**Candidates with a given formation energy from crystals of space group Pa-3**

For 12 crystals of space group Pa-3, the question is which one has a formation energy of -0.281 eV/atom, give or take 0.030 eV/atom. The formation energy of each candidate is calculated in turn with SevenNet-0 in SevenNet.

Each candidate's volume per atom comes from earlier calculations and is shown in the following table.

| candidate | volume per atom (Å³) |
|---|---|
| MgTe2 | 30.078 |
| CoS2 | 13.912 |
| PbO2 | 13.564 |
| AlSb | 27.550 |
| PtBi2 | 26.612 |
| RuO2 | 9.791 |
| IrO2 | 10.011 |
| PdSe2 | 20.265 |
| CoTe2 | 21.065 |
| PdS2 | 17.255 |
| TiO2 | 9.682 |
| CuBr | 20.623 |

Among crystals of space group Pa-3, a larger volume per atom has mostly gone with a higher formation energy in earlier results, and the search uses this as a guide.

For PbO2, the first candidate, the result is -0.812 eV/atom. That is too low, so a crystal with a larger volume per atom comes next: PdSe2, with 20.265 Å³. It gives -0.281 eV/atom. This crystal is the one that was looked for, found after two runs.